Searching over the pressure for a chosen lattice parameter c of MgZnSeS (P3m1)

Here the goal is a lattice parameter c of 6.549 Å for MgZnSeS (P3m1), within 0.009 Å, and the setting to vary is pressure. All runs use PBEsol in Quantum ESPRESSO 7.5. The available runs are at 0, 1.5, 3 and 6 GPa, and computing at any other setting was not possible.

I began at 0 GPa and got 6.572 Å. Here the physics helps: pressure usually shortens the lattice parameters. With the current value too high, the search moves to 3 GPa, giving 6.490 Å. Drawing a straight line through the last two points puts the target near 0.8 GPa. At 1.5 GPa, the closest setting available, the result is 6.529 Å. In the end no available setting works. The target, 6.549 Å, lies between the results of the neighbouring settings 0 GPa and 1.5 GPa, and both fall outside the tolerance. 1.5 GPa is closest, at 6.529 Å, and a straight-line estimate between the two puts the target near 0.8 GPa.